Target density among crystals of space group P4mm that contain oxygen

Among 11 crystals of space group P4mm that contain oxygen, we look for one with a density of 5.6 g/cm³ within 0.2 g/cm³. The density is calculated for one candidate at a time with PET-MAD-S 1.6 in UPET 0.3.1.

The mean atomic mass is available for all candidates and appears in the following table.

| candidate | mean atomic mass (u) |
|---|---|
| WMoO6 | 47.0 |
| PbTiO3 | 60.6 |
| MgCd2SnO4 | 54.0 |
| RbNbO3 | 45.3 |
| SnPbO3 | 74.8 |
| ZrSnPb2O6 | 72.0 |
| BaSrTi2O6 | 41.7 |
| MoTeO6 | 39.9 |
| HfPbO3 | 86.7 |
| PbZrO3 | 69.3 |
| ZrTiPb2O6 | 64.9 |

Earlier results are available for crystals of space group P4mm that contain oxygen. They show that the density mostly rises with the mean atomic mass, so a higher mean atomic mass points to a higher density. This guides the selection. The first candidate is RbNbO3, with a density of 4.6 g/cm³. The value lies below the target. The next choice is MgCd2SnO4, with a higher mean atomic mass of 54.0 u. It gives 6.1 g/cm³. Drawing a straight line through the last two results gives a mean atomic mass near 51.1 u. WMoO6, with a mean atomic mass of 47.0 u, is the nearest candidate left and yields 5.5 g/cm³. This crystal meets the target within the tolerance. The search is complete.